# Matching a desired minimum direct gap within a set of crystals that contain silicon

The question here is which of 17 crystals that contain silicon has a minimum direct gap of 5.20 eV, to within 0.30 eV. I calculated the minimum direct gap of the candidates one after another with G0W0@LDA, using ABINIT. Before these calculations, I had relaxed all structures with PBEsol. The candidates and their known mean atomic masses are shown in the table below.

| candidate | structure | mean atomic mass (u) |
|---|---|---|
| SiC | zinc blende | 20.05 |
| CaGaSiH | P3m1 | 34.72 |
| SiSn | zinc blende | 73.40 |
| SrGaSiH | P3m1 | 46.61 |
| SiGe | P3m1 | 50.36 |
| HfSiO4 | F-43m | 45.10 |
| ZnSiN2 | P3m1 | 30.37 |
| Si3Ge | P3m1 | 39.22 |
| SiC | wurtzite | 20.05 |
| SiGeO4 | Cmmm | 27.45 |
| SiO2 | P4_2/mnm | 20.03 |
| SnSiO4 | Cmmm | 35.13 |
| SiGe | zinc blende | 50.36 |
| SnSiO4 | F-43m | 35.13 |
| TiSiO4 | F-43m | 23.32 |
| ZrSiO4 | Cmmm | 30.55 |
| TiSiO4 | Cmmm | 23.32 |

For crystals that contain silicon, previous results indicate that the minimum direct gap is mostly smaller when the mean atomic mass is higher. This guided my selection.

The search opened with TiSiO4 (F-43m), which yielded 7.51 eV. The value exceeds the target. I therefore chose a candidate with a higher mean atomic mass, namely SnSiO4 (Cmmm) (35.13 u), and obtained 4.27 eV. A straight line through the last two results puts the target at a mean atomic mass of about 31.74 u. Of the remaining candidates, ZrSiO4 comes closest, at 30.55 u, and it gave 3.39 eV. The calculation for ZrSiO4 departs from the rule of thumb, moving away from the target. Other factors besides the mean atomic mass evidently play a role. I proceeded with the search. Since the result is below the target, the next candidate was SiGeO4, with a lower mean atomic mass of 27.45 u. This gave 5.48 eV. With this result inside the tolerance, I identified this crystal as the one sought.